We wanted to find the biaxial strain in the (0001) plane at which AlGa2In3P6 (P3m1) had a density of 4.15 g/cm³, give or take 0.01 g/cm³. For that we ran GFN1-xTB in tblite 0.8.0. Only the settings -2.4, -1.2, 0, +1.2 and +2.4 % are admissible for the calculations.

Our first try was at 0 %, which came out at 4.02 g/cm³. Since stretching a crystal usually lowers its density, and our value was too low, we went to -1.2 % next. It came out at 4.09 g/cm³.

A straight line through the last two runs reached the target at about -2.2 %. The nearest setting available was -2.4 %, and it gave 4.15 g/cm³. This was close enough to 4.15 g/cm³, so no further runs were needed.